At which thickness of a film with (010) faces does the density of states near the Fermi level of TaNb2N3 (Cm) reach 0.884 states/eV per atom, within 0.020 states/eV per atom? Calculations with PBE in CP2K are used to answer this. Relaxation of the crystal structures had been carried out with PBEsol before the present calculations. Calculations are available at 4.4, 5.9, 7.3 and 8.8 Å and at no other settings.

At 8.8 Å, the starting point, the result is 0.519 states/eV per atom. Since the first run sat at a limit of the range and undershot, the remaining candidates all lie on one side. Of these, 7.3 Å comes next, with a result of 0.544 states/eV per atom.

Since the value moved towards the target without getting there, 5.9 Å, further in the same direction, is tried next and gives 0.606 states/eV per atom. Moving the same way as before, but further, the next run at 4.4 Å gives 0.873 states/eV per atom. With this result inside the tolerance, the search stops here, having taken four runs.